**Tuning the minimum direct gap of PHF2 (P2_12_12_1) by pressure**

Calculations with r2SCAN+D3(BJ) in GPAW 26.7.0 were used to determine the pressure for which PHF2 (P2_12_12_1) reaches a minimum direct gap of 3.0 eV, within 0.1 eV. The available runs are restricted to 0, 1.5, 3 and 6 GPa, and intermediate settings were not computed.

At 0 GPa, the starting point, the result is 3.4 eV. With the first run at an extreme setting giving too high a value, there was only one way to go, and 3 GPa was run next, giving 2.8 eV. A straight line through the last two runs reaches the target at about 2.0 GPa. The nearest available setting is 1.5 GPa, which gives 3.1 eV. The result falls within the tolerance, so no further runs are needed. In total the search took three runs.